### The band gap of BN (P6_3/mmc) as a function of the uniaxial strain along x

The task is to find the uniaxial strain along x that brings the band gap of BN (P6_3/mmc) to 3.94 eV, within 0.01 eV. Each run is a calculation with PBEsol in the unnamed code. Runs are possible at 0, +0.6, +1.2, +1.8, +2.4 and +3 %, and at no other setting.

The first run, at +1.2 %, gives 4.02 eV. The result lies too high. A single run cannot tell us the direction. A second run at 0 % gives 4.08 eV. A linear estimate from the last two results points to about +2.80 %. We take the closest setting, +3 %, and obtain 3.94 eV. This is within the tolerance. No further run is needed.